How the share of Cl replaced by Se controls the distance to the site's neighbours of SrCl2 (fluorite)

In this exercise we ask at which share of Cl replaced by Se the distance to the site's neighbours of SrCl2 (fluorite) reaches 3.099 Å, within 0.010 Å. We answer the question with MACE-MPA-0 calculations in MACE. Only 0, 6.25, 12.5 and 25 % are available as settings for the runs, and any answer must be chosen from among them.

We begin with a run at 0 %, which gives 3.044 Å.

Run one took an extreme setting and fell short. Settings on one side are all that is left. Trying 12.5 % gives 3.094 Å.

Since the value now falls within the tolerance, no further runs are needed, and the search finishes after two runs.